We search 13 crystals that contain nitrogen for one whose volume per atom equals 9.1 Å³ within 0.3 Å³. Each candidate requires a calculation with SevenNet-l3i5, carried out in SevenNet.

For all candidates, the mean atomic mass is known in advance:

| candidate | mean atomic mass (u) |
|---|---|
| La2BiN (P4/nmm) | 125 |
| CrN (rock salt) | 33 |
| ZrTaCN (R3m) | 75 |
| Ta3Mo3N4 (P4mm) | 89 |
| HfSi4PbN8 (P1) | 44 |
| Si5PbN8 (R-3m) | 33 |
| Ti4VCN4 (R3m) | 31 |
| ScAlBN3 (P3m1) | 21 |
| Ti3V2CN4 (R3m) | 31 |
| Nb3AlGa2N8 (Pm) | 40 |
| HfTiCr2N2 (Pm) | 60 |
| Sn3N4 (I-43d) | 59 |
| Mg3ZnSi4N8 (R-3m) | 23 |

Among crystals that contain nitrogen, a higher mean atomic mass has mostly been found together with a larger volume per atom in earlier results. The search makes use of this.

For Si5PbN8, taken first, the result is 9.7 Å³. The result exceeds the target. The next candidate therefore has a lower mean atomic mass: Ti3V2CN4 (31 u), which gives 9.3 Å³. This crystal is therefore the one that was sought, and the search ends here.